## Screening single layers for a target in-plane Young's modulus

Task: among 15 single layers, locate one whose in-plane Young's modulus lies within 3.0 N/m of 61.9 N/m. Each candidate gets its own PBE calculation in GPAW.

Earlier calculations supply the mean nearest-neighbour distance of the candidates. They appear in the following table.

| candidate | mean nearest-neighbour distance (Å) |
|---|---|
| Ga6TeSe2S3 | 2.4576 |
| SnTe2 | 2.9709 |
| BSb | 2.1491 |
| Al3Ga2InTe6 | 2.6338 |
| Mo2TeSe3 | 2.5715 |
| ZnCuPCl | 2.3103 |
| InCuSe2 | 2.6346 |
| GeSnTeSe | 2.7162 |
| NbTeS | 2.5883 |
| TlGeTe | 2.7359 |
| PtTe2 | 2.7011 |
| ZnCdBr4 | 2.6870 |
| Y2Te3 | 3.0303 |
| Hf2BrN2F | 2.2967 |
| ZnSnS2 | 2.4464 |

The choice follows a trend from earlier results: in single layers, the mean nearest-neighbour distance and in-plane Young's modulus mostly move in opposite directions, so a larger mean nearest-neighbour distance points to a lower in-plane Young's modulus.

Hf2BrN2F goes first, with an in-plane Young's modulus of 81.7 N/m. The result lies above the target. Next is Ga6TeSe2S3, whose mean nearest-neighbour distance is larger (2.4576 Å), and it yields 67.2 N/m. Linear estimate: a mean nearest-neighbour distance of about 2.5164 Å. Nearest remaining candidate: Mo2TeSe3 (2.5715 Å). Result: 96.6 N/m. The result for Mo2TeSe3 moves away from the target, against the rule of thumb. So the mean nearest-neighbour distance is not all that counts, and we continue. We need a lower value and turn to SnTe2, with a larger mean nearest-neighbour distance of 2.9709 Å. It returns 18.8 N/m. We fit a straight line to the last two results and find a mean nearest-neighbour distance of about 2.7496 Å. Among the rest, TlGeTe (2.7359 Å) is nearest. It gives 63.2 N/m. That settles it. This crystal is the one sought, found after five runs.